The exercise asked which of 11 crystals with the zinc-blende structure had an elastic constant C11 of 160.44 GPa, within 5.00 GPa. The elastic constant C11 was calculated with LDA in VASP, one candidate at a time.

Before the search, we gathered the volume per atom of each candidate from earlier calculations:

| candidate | volume per atom (Å³) |
|---|---|
| MgO | 11.58 |
| AlAs | 22.48 |
| BeSe | 16.51 |
| TiC | 12.58 |
| BAs | 13.38 |
| InSb | 33.72 |
| HgS | 24.85 |
| MgS | 21.94 |
| ZnS | 18.68 |
| GaP | 19.63 |
| CdS | 24.05 |

Among crystals with the zinc-blende structure, earlier results showed that the elastic constant C11 was mostly lower where the volume per atom was larger. The search followed this trend. The search started with InSb. Its elastic constant C11 was 65.16 GPa. Since the value was below the target, the search moved to a smaller volume per atom with CdS, at 24.05 Å³, which gave 81.50 GPa. The last value fell short of the target, so ZnS, with its smaller volume per atom of 18.68 Å³, was calculated next, giving 115.64 GPa. Treating the last two results as lying on a straight line suggested a volume per atom of about 11.63 Å³, so MgO, with 11.58 Å³, was calculated next, yielding 158.14 GPa. This crystal met the target within the tolerance, and the search ended after four runs.